The question was at which biaxial strain in the (0001) plane the volume per atom of Pt2Si3 (P6_3/mmc) would reach 15.703 Å³, within 0.030 Å³. Calculations with MACE-MPA-0 in MACE were used to answer it. No settings other than -1.6, -0.8, 0, +0.8 and +1.6 % could be used for the runs.

The value obtained in the first run, at −0.8 %, was 15.867 Å³. Because stretching a crystal usually gives it more volume, and the value up to this point was too high, −1.6 % was taken as the next setting. It yielded 15.705 Å³. It fell within the tolerance, so the search stopped at this point.